### Tuning the lattice parameter a of BaSnCO (P3m1) by pressure

The question addressed here is what pressure gives BaSnCO (P3m1) a lattice parameter a of 3.7751 Å, allowing a deviation of 0.0030 Å. It is answered by calculations with SevenNet-0 in SevenNet. Results can be obtained at 0, 1, 2, 3 and 4 GPa, but not at intermediate or further settings.

At 1 GPa, the initial calculation yields 3.8173 Å. So far the value is too high. It is known that pressure usually shortens the lattice parameters. The search therefore continues with 3 GPa, and the result is 3.7888 Å.

According to a straight line through the last two values, the target should be met at roughly 4.0 GPa. The run at 4 GPa, the nearest setting available, gives 3.7759 Å. This agrees with the target of 3.7751 Å within the tolerance, and the search ends after three runs.